The transverse strain of NiCuAgSn (Pmm2) as the strain along [001] under uniaxial stress is varied

We want to know the strain along [001] under uniaxial stress for which the transverse strain of NiCuAgSn (Pmm2) comes to -1.017 % within 0.100 %. Calculations with PET-OMat-S, carried out in UPET 0.3.1, will tell us. You are limited to the settings -3, -1.5, +1.5 and +3 %, and no runs can be made at values in between.

At -3 %, where we start, the calculation gives 1.058 %. Since the value is too high and a crystal that is stretched in one direction usually shrinks across it, there is no need to test settings on the other side. The next run, at -1.5 %, produces 0.510 %. A linear estimate from the last two runs puts the target at roughly +2.7 %. The nearest setting available is +3 %, which gives -0.966 %. This lies within the tolerance of the target, so the search ends here.